Problem: among 12 films that contain indium, find one with an ionisation energy within 0.1 eV of 4.5 eV. Method: PBE+D3(BJ), in CP2K, calculating one candidate after another. The atomic positions and cell shapes come from an earlier relaxation with PBE. From earlier calculations we already know the band gap of every candidate. These values are collected in the following table.

| candidate | crystal structure | film | band gap (eV) |
|---|---|---|---|
| AlInO3(11-20) | R3c | 5.2 Å | 1.5 |
| AlGa2InP4(010) | Cm | 4.0 Å | 2.0 |
| Al3In2Sb4As(11-20) | R3m | 4.4 Å | 1.4 |
| AlInSbN(11-20) | R3m | 3.9 Å | 1.5 |
| Al3In2As3P2(11-20) | R3m | 8.2 Å | 1.3 |
| AlInAsP(11-20) | R3m | 12.4 Å | 1.1 |
| Al2In3Sb3As2(100) | Imm2 | 8.9 Å | 0.7 |
| Ga2InSb3(010) | Imm2 | 20.2 Å | 0.2 |
| Ga2In3As5(010) | Cm | 6.4 Å | 0.5 |
| GaIn2AsP2(010) | Imm2 | 4.2 Å | 1.2 |
| InAs(11-20) | wurtzite | 4.4 Å | 1.8 |
| GaInAsN(11-20) | R3m | 3.7 Å | 1.2 |

Earlier calculations on films that contain indium show that the ionisation energy mostly increases with the band gap. This rule, which we apply only to films that contain indium, guides the choice.

A calculation for GaIn2AsP2(010) comes first and yields 5.1 eV. The result is above the target. The next candidate should have a smaller band gap, so we take Al2In3Sb3As2(100) (0.7 eV) and obtain 4.7 eV. Drawing a straight line through the last two points, we expect the target near a band gap of 0.4 eV. The closest remaining candidate is Ga2In3As5(010), at 0.5 eV, which yields 4.8 eV. Contrary to the rule of thumb, Ga2In3As5(010) takes us further from the target. Other factors besides the band gap must play a role, and we carry on. We are above the target, so we move to Ga2InSb3(010), with a smaller band gap of 0.2 eV. Its result is 4.4 eV. That matches the target of 4.5 eV, and the search is complete.